The aim is to find the thickness of a film with (11-20) faces that brings the ionisation energy of AlP (wurtzite) to 5.91 eV, to within 0.01 eV. Each run is a calculation with LDA in SIESTA. The crystal structures had been relaxed with PBE before these calculations. Calculations are available only at 3.9, 7.8, 11.7 and 15.5 Å.

The calculation at 11.7 Å, the first in the series, gives 5.70 eV. The value is too low, and a single run does not tell which direction to take, so a second run follows at 15.5 Å, giving 5.65 eV. Since the value moved away from the target, a run on the other side is made at 7.8 Å. It yields 5.82 eV. The direction was right, but the step was too short. A run at 3.9 Å, further along, gives 5.91 eV. The result is within the tolerance, and with that the search is complete after four runs.